### On the biaxial strain in the (0001) plane required for a prescribed effective electron mass of Na3SbSeS3 (R3m)

For Na3SbSeS3 (R3m), the biaxial strain in the (0001) plane is sought that yields an effective electron mass of 1.219 mₑ, with a tolerance of 0.007 mₑ. Answers are obtained from mBJ calculations carried out with VASP. All calculations were performed on structures previously relaxed at the r2SCAN level. Calculations could be carried out only at -2.25, -1.5, -0.75 and 0 %.

The search starts at -1.5 % and returns 1.205 mₑ.

This value is too low, and since a single run does not indicate the direction of change, a second run is made at -0.75 %. It gives 1.168 mₑ.

The direction proved wrong. A run at -2.25 %, on the opposite side, gives 1.238 mₑ.

The search concludes without a suitable setting. Between the neighbouring settings -2.25 % and -1.5 % the result passes through the target of 1.219 mₑ, yet neither value is within the tolerance. Of the two, -1.5 % comes closest, with 1.205 mₑ, and a linear estimate places the target at roughly -1.82 %.